At what share of P replaced by As does the density of TaNbP2 (Cm) reach 9.449 g/cm³, to within 0.060 g/cm³? We answer this with calculations using r2SCAN in GPAW 26.7.0. Calculations can only be run at the following settings: 0, 16.7, 50, 83.3 and 100 %.

At 0 %, the first calculation gives 8.780 g/cm³.

At the extreme setting the value is too low. With no setting further out to try, the search has to continue on the opposite side, and 16.7 % is the next candidate. Its result is 9.014 g/cm³.

A straight line through the last two runs reaches the target at about 48 %. The nearest available setting is 50 %, which gives 9.454 g/cm³.

This is within the tolerance, so the search stops here.